Task: find the biaxial strain in the (001) plane at which the volume per atom of Zr4HfO10 (I4/m) reaches 10.77 Å³, within 0.03 Å³. Each trial is a PET-OMat-S+D3(BJ) calculation in UPET. The settings that can be run are -1.5, -0.75, 0, +0.75 and +1.5 %, and nothing in between.

A first calculation at +1.5 % yields 11.20 Å³. So far the result is too high, and it is known that stretching a crystal usually gives it more volume. The search therefore continues with +0.75 % and obtains 11.06 Å³. Taking a straight line through the last two points, the target falls at about -0.80 %. Running at the nearest setting, -0.75 %, gives 10.79 Å³. That is close enough to 10.77 Å³ to lie within the tolerance, so the search stops after three runs.